### The strain along [0001] under uniaxial stress at which BN (P6_3/mmc) reaches a chosen minimum direct gap

Using HSE06@PBE as run in GPAW, calculations are performed for BN (P6_3/mmc) at several values of the strain along [0001] under uniaxial stress until its minimum direct gap lies within 0.008 eV of 4.772 eV. All structures entering these calculations had previously been relaxed with rev-vdW-DF2. The calculations are possible at the settings -1.5, -0.75, 0, +0.75 and +1.5 % and at no others.

The search begins at 0 %, where the result is 4.805 eV.

With the value above the target and only one run available, it is not clear in which direction to proceed, so the setting is tried at -0.75 % as well. This gives 4.769 eV.

This is close enough to the target to end the search, which took two runs in total.

A closer estimate follows from interpolating between the runs, which gives about -0.687 % for exactly 4.772 eV.